## Search among crystals that contain aluminium for a target maximum zone-centre phonon frequency without LO shift

Candidates: 14 crystals that contain aluminium. Wanted: a maximum zone-centre phonon frequency without LO shift of 466.6 cm⁻¹, allowing 20.0 cm⁻¹. Each is calculated in turn with r2SCAN in the unnamed plane-wave code. Table of volumes per atom for the candidates, taken from earlier calculations:

\begin{tabular}{lrr}
\hline
candidate & structure & volume per atom (Å³) \\
\hline
Ga3AlN4 & R3m & 11.137 \\
Al2In3P5 & I-4m2 & 23.534 \\
AlInP2 & P-4m2 & 22.964 \\
Al2In3Sb5 & R3m & 32.831 \\
GaAlP2 & I-42d & 20.418 \\
AlGa3InP5 & R3m & 21.366 \\
LuAl3O6 & R3 & 9.512 \\
ScAl2InO6 & Cm & 10.629 \\
ScAlO3 & R32 & 10.061 \\
Al3InSe4 & Pm-3m & 21.618 \\
Al2Ga3N5 & R3m & 10.994 \\
Ti2Al5Mo & P4/mmm & 15.488 \\
TiAlPt2 & P4/mmm & 14.769 \\
Al6As5P & P3m1 & 22.485 \\
\hline
\end{tabular}

Earlier results for crystals that contain aluminium show that those with a larger volume per atom mostly have a lower maximum zone-centre phonon frequency without LO shift. Used this to choose the next candidate.

The first crystal calculated is AlInP2, giving 413.0 cm⁻¹. Result below target. Next candidate AlGa3InP5, whose volume per atom of 21.366 Å³ is smaller. It gives 458.6 cm⁻¹. This crystal meets the target of 466.6 cm⁻¹. Search ended after two runs.